### Finding a crystal with the wanted formation energy among crystals of space group C2/m

Our target is a formation energy of -2.81 eV/atom, within 0.10 eV/atom, among 12 crystals of space group C2/m. The formation energy is calculated one crystal at a time with PBEsol in GPAW. For reference, these are the mean nearest-neighbour distances of the candidates from earlier calculations.

| candidate | mean nearest-neighbour distance (Å) |
|---|---|
| BaBiO3 | 2.26 |
| Sc2Ti2O7 | 1.87 |
| TiTa3C2 | 2.16 |
| Ta2NbC3 | 2.21 |
| Co2NiRuSi8 | 2.31 |
| Ga6FeMo | 2.65 |
| Sn4Te3Se | 3.05 |
| Y2Al3As2 | 2.73 |
| Hf4ZnAl6Ag | 2.74 |
| Y2Ta2O9 | 1.98 |
| Ni2Cu5 | 2.48 |
| Y4Hf2TiSnO14 | 2.07 |

The choice is guided by earlier results for crystals of space group C2/m, in which those with a larger mean nearest-neighbour distance mostly have a higher formation energy.

First up is TiTa3C2, with a formation energy of -0.66 eV/atom. The value is too high. Going to a smaller mean nearest-neighbour distance, the next candidate is Sc2Ti2O7 at 1.87 Å, giving -3.34 eV/atom. The last two results, joined by a straight line, suggest a mean nearest-neighbour distance of about 1.93 Å. Nearest among the rest is Y2Ta2O9 with 1.98 Å, and it comes out at -2.85 eV/atom. That matches -2.81 eV/atom within the tolerance, so this crystal is our answer.